Finding the strain along [001] under uniaxial stress that gives W2MoSi6 (C222) a target volume per atom

The question is at which strain along [001] under uniaxial stress the volume per atom of W2MoSi6 (C222) reaches 13.298 Å³, within 0.004 Å³. I answered it with PBEsol calculations in GPAW 26.7.0. The choice is limited to -1.5, -1, -0.5 and 0 %, so any answer has to be one of those.

A first calculation at 0 % comes out at 13.328 Å³. At this point the result is too high. The physics helps here: stretching a crystal usually gives it more volume. So −0.5 % is the sensible next step, and it returns 13.298 Å³. That is within the tolerance, so the search stops here.